### Ga7Te10 (R32): choosing the strain along [1-100] under uniaxial stress to reach a given density

At what strain along [1-100] under uniaxial stress does the density of Ga7Te10 (R32) come to 5.33 g/cm³, within 0.01 g/cm³? Calculations with r2SCAN in VASP provide the answer. Only a fixed set of settings could be run, namely -2.4, -1.2, 0, +1.2 and +2.4 %.

A first run at 0 % resulted in 5.29 g/cm³.
The last result was too low, and because stretching a crystal usually lowers its density, the following run used −2.4 %. It returned 5.37 g/cm³.
A straight line through the last two runs reaches the target at about −1.2 %. The nearest available setting is −1.2 %, and it gave 5.34 g/cm³.
The result meets the target of 5.33 g/cm³ within the tolerance, which ended the search after three runs.

The complete sequence of runs is given below.

| strain (%) | density (g/cm³) |
|---|---|
| 0 | 5.29 |
| −2.4 | 5.37 |
| −1.2 | 5.34 |